The band gap of LaScSi2O7 (C2) is to be brought to 4.31 eV, within 0.01 eV, by choosing the biaxial strain in the (010) plane. The calculations use SIESTA 5.4.2 with PBEsol. All structures used here had first been relaxed with r2SCAN. Calculations can be done at 0, +0.8, +1.6 and +2.4 % and at no other setting.

Starting at 0 %, the result is 4.52 eV.

A value that is too high at the outermost setting leaves a single direction open. The search therefore continues with +1.6 % and obtains 4.39 eV.

A straight line through the last two runs reaches the target at about +2.58 %. The nearest setting available is +2.4 %, which gives 4.31 eV.

The result lies close enough to 4.31 eV, so the search stops after three runs.